# A screen of crystals of four elements by effective hole mass

Among 15 crystals of four elements, the question is which has an effective hole mass of 1.18 mₑ, within 0.10 mₑ. To answer it, candidates are calculated in turn with r2SCAN in Quantum ESPRESSO. Before these calculations, the structures had been relaxed with another method, PBE. For each candidate, the band gap is already known from previous calculations:

\begin{tabular}{lrr}
\hline
candidate & structure & band gap (eV) \\
\hline
Li2TaNbS6 & R3 & 1.002 \\
Ba2SrTi3O9 & P4mm & 2.325 \\
TaV2PO10 & Pm & 1.497 \\
RbKIBr & P4/mmm & 4.519 \\
MgZn2CdO4 & P3m1 & 0.796 \\
ScAl2BP4 & P3m1 & 0.993 \\
YScB2O6 & R-3 & 5.184 \\
LaCuSO & P4/nmm & 2.239 \\
Mg2ZnCdO4 & Pm & 1.609 \\
LiAgI2O6 & P3 & 2.411 \\
Cu3AgSO & R3m & 1.222 \\
ZrHfTi2O8 & Cmm2 & 2.781 \\
SrMgZnN2 & P2/c & 1.410 \\
Cu3AuSO & R3m & 1.340 \\
Y4ZrHfO10 & Amm2 & 4.720 \\
\hline
\end{tabular}

To choose among the candidates, we use what earlier results for crystals of four elements show: a larger band gap mostly comes with a larger effective hole mass.

The first calculation, for Li2TaNbS6, gives an effective hole mass of 0.72 mₑ. That is too low, so the next candidate has a larger band gap: Mg2ZnCdO4, with 1.609 eV. It gives 0.95 mₑ. The last two points, on a straight line, reach the target at a band gap near 2.216 eV. The nearest candidate still untried is LaCuSO (2.239 eV), which gives 0.90 mₑ. With LaCuSO the value moved away from the target. The band gap is a useful guide but not a complete one, so we continue. Since the result lies below the target, we turn to a crystal with a larger band gap. This is LiAgI2O6, at 2.411 eV, and it gives 1.83 mₑ. Because this is too high, we try Ba2SrTi3O9, which has a smaller band gap (2.325 eV), and obtain 1.25 mₑ. This is close enough to 1.18 mₑ, so this crystal is the answer to the search.